**Selection of a crystal with a chosen band gap from crystals that contain caesium**

Which of 14 crystals that contain caesium has a band gap of 2.634 eV, within 0.200 eV? The band gap is calculated with HSE06@PBE in GPAW 26.7.0, one candidate at a time. Relaxation of the structures was done separately, with r2SCAN, before the present calculations. The candidates and their known mean atomic masses are listed here.

| candidate | structure | mean atomic mass (u) |
|---|---|---|
| Cs2SnBr6 | Fm-3m | 96 |
| CsLi3S2 | P-3m1 | 36 |
| CsCdCl3 | cubic perovskite | 70 |
| Cs2LiLuCl6 | Fm-3m | 66 |
| Cs2ZrF6 | Fm-3m | 52 |
| CsTlICl | P4mm | 125 |
| CsLaS2 | R-3m | 84 |
| CsSnI3 | cubic perovskite | 126 |
| CsBiF6 | R-3 | 57 |
| CsI3 | Pnma | 128 |
| Cs2ClF | R-3m | 80 |
| Cs3KP2O6F2 | Pmn2_1 | 45 |
| CsKMgSe2 | P-4m2 | 71 |
| Cs3CdPb2F9 | P-3m1 | 73 |

Earlier results for crystals that contain caesium show that those with a higher mean atomic mass mostly have a smaller band gap. This guides the choice.

1. The first candidate is Cs2LiLuCl6. Its band gap comes out as 6.814 eV.
2. The value lies above the target. Next comes CsTlICl, which has a higher mean atomic mass, namely 125 u, and gives 3.234 eV.
3. This is too high, so a crystal with a higher mean atomic mass is next: CsI3, with 128 u. It gives 2.725 eV.

This crystal is the one sought, and the search ends.